Among 15 crystals that contain tungsten, one with a density of 14.064 g/cm³, within 0.400 g/cm³, is sought. Candidates are calculated one at a time with LAK in VASP. Known mean atomic mass of the candidates:

| candidate | mean atomic mass (u) |
|---|---|
| VWPC (R3m) | 69.44 |
| ReW3O12 (P4/mmm) | 58.11 |
| AgW (CsCl type) | 145.86 |
| Hf5W3Si6Ge2 (Pmm2) | 109.86 |
| W4Mo3 (Fmmm) | 146.17 |
| TaW (Cmmm) | 182.39 |
| AlW3C2 (P6_3/mmc) | 100.42 |
| NbAlW2 (Heusler) | 121.89 |
| WMo (Cmmm) | 139.90 |
| TaW (P4/nmm) | 182.39 |
| IrW (CsCl type) | 188.03 |
| W6C5 (C2/m) | 105.74 |
| NbWMo2 (F-43m) | 117.16 |
| TaW3 (Fm-3m) | 183.12 |
| ReWO6 (P4/mmm) | 58.26 |

Among crystals that contain tungsten, those with a higher mean atomic mass have mostly had a higher density in earlier results, and the choice of candidates follows this.

Starting with NbAlW2 gives 12.220 g/cm³.

Too low. Next is AgW, whose mean atomic mass is higher at 145.86 u, giving 14.230 g/cm³.

The result is within the tolerance, and this crystal is the one sought.